## Selecting among crystals of space group I4/mmm that contain antimony by formation energy

Goal: a formation energy of 0.358 eV/atom, within 0.050 eV/atom, among 11 crystals of space group I4/mmm that contain antimony. Candidates are calculated singly with PET-MAD-S 1.6 in UPET 0.3.1. Table: volume per atom for each candidate, taken from earlier calculations.

```
candidate,volume per atom (Å³)
CuAu2Sb2,21.97
K5Sr2Sb3,41.85
K5Ba2Sb3,44.34
InAu3Sb2,23.33
LiAu2Sb2,25.20
Ca2Sb,31.33
ZnAu2Sb2,22.84
BaRh2Sb2,25.23
Sb2TeS2,25.62
AgAu2Sb2,23.00
La2Sb,32.83
```

For crystals of space group I4/mmm that contain antimony, earlier results link volume per atom and formation energy: where the volume per atom is larger, the formation energy is mostly lower. This trend guides the choice. We start with InAu3Sb2 and obtain −0.042 eV/atom. Below the target: the next choice is CuAu2Sb2, with a smaller volume per atom of 21.97 Å³, giving 0.363 eV/atom. Its value matches the target of 0.358 eV/atom within the tolerance, so this is the crystal we were looking for.